This section describes a search for the biaxial strain in the (100) plane that brings the volume per atom of MgBe3O4 (I-42m) to 8.058 Å³, within a tolerance of 0.006 Å³. All runs used PBE in VASP 6.6.1. The setting can take only the values -1.5, -1, -0.5 and 0 %, and no other values were available for the calculations.

We started at 0 %, which gives 8.139 Å³. At this point the value is too high. It is known that stretching a crystal usually gives it more volume. Following this, we chose -1 %, which gives 8.054 Å³. This value is close enough to the target of 8.058 Å³, and no further runs are needed. Interpolation between the runs suggests that the value equals 8.058 Å³ at about -0.953 %.